Goal: a band gap of 1.1 eV, with a tolerance of 0.2 eV. Candidates: 12 crystals of space group P2_1/c. Method: rVV10 in the unnamed code, one crystal per run. Earlier calculations give the volume per atom of each candidate:

| candidate | volume per atom (Å³) |
|---|---|
| H9C14NO | 9.3 |
| PbHCl2 | 26.2 |
| PdSeS | 21.3 |
| H3CF | 8.8 |
| H4C5 | 9.2 |
| MoO3 | 13.4 |
| GeSnS3 | 25.2 |
| GeSnTe3 | 34.7 |
| HCCl2 | 16.9 |
| H2C5S2N2 | 12.7 |
| H4SeCN2 | 12.7 |
| SnH20Se2C8Cl4 | 11.7 |

For crystals of space group P2_1/c, a larger volume per atom has mostly come with a smaller band gap in earlier results, and the choice uses this.

Starting with MoO3 gives 1.7 eV. Too high. A crystal with a larger volume per atom comes next: HCCl2, at 16.9 Å³. It gives 4.8 eV. Against the tendency, HCCl2 landed further from the target. Clearly volume per atom alone does not decide. To bring the value down, the next candidate has a larger volume per atom: GeSnTe3 (34.7 Å³). It returns 0.2 eV. Below target, so PbHCl2 is chosen for its smaller volume per atom of 26.2 Å³. It yields 0.6 eV. Too low. A crystal with a smaller volume per atom comes next: GeSnS3, at 25.2 Å³. It gives 1.2 eV. With this result, the crystal sought is identified.